### Which of the crystals with the wurtzite structure has the desired band gap?

Calculations with G0W0@PBE in VASP 6.6.1 are used to identify which of 12 crystals with the wurtzite structure reaches a band gap of 10.574 eV, within 0.300 eV. The candidates are treated one at a time. The geometries were not optimised in these calculations but taken from an earlier relaxation with PBEsol. For each candidate, the mean atomic mass is available in advance, as shown here.

```
candidate  mean atomic mass (u)
AlP                          29
AgCl                         72
SnS                          75
BAs                          43
BeTe                         68
LiBr                         43
GeC                          42
BeO                          13
LiCl                         21
CuCl                         49
GaP                          50
LiI                          67
```

In crystals with the wurtzite structure, as earlier calculations show, a higher mean atomic mass mostly coincides with a smaller band gap. The search takes this tendency as its guide.

For BAs, the first crystal examined, the result is 1.708 eV.

Too low, then. Moving to a lower mean atomic mass leads to BeO (13 u), for which the calculation returns 10.379 eV.

This crystal is therefore the one sought, and the search ends here.